Using PET-OMAD-S in UPET 0.3.1, I search for the pressure at which the lattice parameter a of LaOs4Sb12 (Im-3) equals 9.09 Å, within 0.01 Å. For this question, I am limited to 0, 2, 4, 6 and 8 GPa.

A run at 0 GPa comes first, and it yields 9.30 Å. My result is too high at this point. Since pressure usually shortens the lattice parameters, the next setting should be 4 GPa. It gives 9.19 Å. A linear estimate based on the last two runs gives about 7.6 GPa. Since 8 GPa is the nearest setting available, I run it and find 9.09 Å. This is within the tolerance, so the search ends here.